Tuning SrTiO3 (P4mm) to a wanted lattice parameter c by varying the pressure

At what pressure does SrTiO3 (P4mm) reach a lattice parameter c of 3.91 Å, to within 0.01 Å? Calculations with PBEsol in VASP can settle this. Only the following settings are available for the runs: 0, 1.5, 3 and 6 GPa.

At 3 GPa the result is 3.88 Å. At this point the result is too low. The physics helps here: pressure usually shortens the lattice parameters. So 1.5 GPa is the sensible next step, and it returns 3.89 Å. A straight line through the last two runs reaches the target at about -1.5 GPa. The nearest available setting is 0 GPa, which gives 3.91 Å. The result is within the tolerance around the target, which ends the search after three runs.

For reference, here are all the runs described above, in the order they were made:

| pressure (GPa) | c (Å) |
|---|---|
| 3 | 3.88 |
| 1.5 | 3.89 |
| 0 | 3.91 |